# Isotropic strain required for a given band gap of ZnGeP2 (chalcopyrite)

The target is a band gap of 0.81 eV ± 0.03 eV for ZnGeP2 (chalcopyrite). The isotropic strain is varied, and each setting is evaluated with PBE in the unnamed plane-wave code. Runs can be carried out at 0, +0.75, +1.5, +2.25 and +3 % and at no other settings.

At 0 %, the first calculation yielded 1.14 eV. A value that was too high was obtained with the first run, which used an extreme setting. Settings on one side only are left to be tried. +1.5 % was run next and yielded 0.88 eV.

A straight line through the last two runs reaches the target at about +1.90 %. The nearest available setting, +2.25 %, gave 0.73 eV. No setting meets the target. The target of 0.81 eV lies between the results for the neighbouring settings +1.5 % and +2.25 %, but neither is within the tolerance. The closest result, 0.88 eV, was obtained with +1.5 %. Linear interpolation between the two results reaches the target at about +1.85 %.